At which biaxial strain in the (111) plane does the band gap of KTaO3 (cubic perovskite) come to 2.029 eV, within 0.009 eV? Calculations with PBEsol in ABINIT are used to answer this. No runs can be made at settings other than 0, +0.8, +1.6 and +2.4 %.

At 0 %, the first calculation gives 2.084 eV. The first run used the setting at one end of the range. Its value was too high. Only settings on one side are left, so +1.6 % is next. It gives 1.965 eV. A linear estimate based on the last two runs gives roughly +0.74 %. The next run uses +0.8 %, nearest to that, and yields 2.027 eV. The value falls inside the tolerance, which ends the search.